## Target strain normal to the plane of TiNbV2Si8 (Pmm2): scan over biaxial strain in the (001) plane

The question was at which biaxial strain in the (001) plane the strain normal to the plane of TiNbV2Si8 (Pmm2) would come to 0.9 %, with a tolerance of 0.2 %. Calculations with PET-OMat-S in UPET 0.3.1 were used to answer it. The available settings were -2, -1, +1 and +2 %, and no runs were made at other values.

The search began with a run at −2 % and a result of 1.8 %. The next setting followed from physics: a crystal that is stretched in a plane usually gets thinner across it. As the value was too high, we ran +1 %, which gave −0.8 %. Drawing a straight line through the last two results gave about −1.0 % for the target. The run at −1 %, the nearest possible setting, gave 0.9 %. This was within the tolerance, and the search ended there.